**Exercise: choosing among crystals that contain indium by effective hole mass**

Find, among 12 crystals that contain indium, one with an effective hole mass of 0.54 mₑ within 0.02 mₑ. Each candidate is calculated in turn with r2SCAN+D3(BJ) in the unnamed code.

Below, minimum direct gap for each candidate, taken from earlier calculations.

| candidate | structure | minimum direct gap (eV) |
|---|---|---|
| GaIn5Se6 | Cm | 0.9 |
| AlInCu2Se4 | P-3m1 | 1.1 |
| In2Se3 | Pnma | 1.3 |
| Sc3InN4 | P-6m2 | 1.8 |
| AlIn3N4 | Pm | 0.8 |
| YSc2InN4 | I-4m2 | 1.2 |
| In3TeSeS | Cm | 0.9 |
| AlGa2In3As6 | C2 | 0.7 |
| LiIn2AgTe4 | I-4 | 1.3 |
| Al2GaInN4 | P-42m | 2.4 |
| GaIn2Se3 | P1 | 1.0 |
| AlGaInAs3 | Imm2 | 1.1 |

Earlier results for crystals that contain indium show minimum direct gap and effective hole mass mostly rising together: a larger minimum direct gap, a larger effective hole mass. The next candidate is chosen accordingly.

1. The first candidate is AlGa2In3As6, with an effective hole mass of 0.11 mₑ.
2. This is too low, so a crystal with a larger minimum direct gap comes next: Sc3InN4, with a minimum direct gap of 1.8 eV. It gives 0.34 mₑ.
3. To bring the value up, we choose a larger minimum direct gap. Al2GaInN4 has 2.4 eV and gives 0.53 mₑ.

Its value matches 0.54 mₑ within the tolerance, so this is the crystal looked for.